Out of 14 crystals that contain aluminium, the aim was to find one with an elastic constant C33 of 244.75 GPa, allowing 8.00 GPa. Candidates were calculated one after another with PET-OMat-S in UPET.

The formation energy of each candidate was already known from earlier calculations and is listed below.

| candidate | structure | formation energy (eV/atom) |
|---|---|---|
| TiAl2GaAs4 | P-4m2 | -0.3475 |
| Al3B3PN5 | P3m1 | -0.8623 |
| AlInP2 | P3m1 | -0.4006 |
| TaAlRhRu | P4mm | -0.6711 |
| Al2Ga3Sb2As3 | R3m | -0.2539 |
| Al2PtRh | P4/mmm | -1.0048 |
| BaHfAl4Au4 | P4mm | -0.4640 |
| TiAlInCu | P4mm | -0.1936 |
| NbAl2Ir | I-4m2 | -0.4801 |
| Al2NiCu4 | R3m | -0.0883 |
| Al5Au4Sn3 | P-42m | -0.2853 |
| AlNi6Pt | P4/mmm | -0.2373 |
| Zn5AlAgSn | R3m | 0.0785 |
| Al5In2N7 | I-4m2 | -0.9675 |

Earlier data on crystals that contain aluminium showed a higher formation energy mostly paired with a lower elastic constant C33. The next candidate was chosen with this in mind.

The search started with AlInP2. Its elastic constant C33 was 145.17 GPa.

Since the value was below the target, the search moved to a lower formation energy with TaAlRhRu, at -0.6711 eV/atom, which gave 266.25 GPa.

Being too high, the result led to the choice of NbAl2Ir, a crystal with a higher formation energy of -0.4801 eV/atom, which yielded 248.81 GPa.

This crystal met the target within the tolerance, and the search ended after three runs.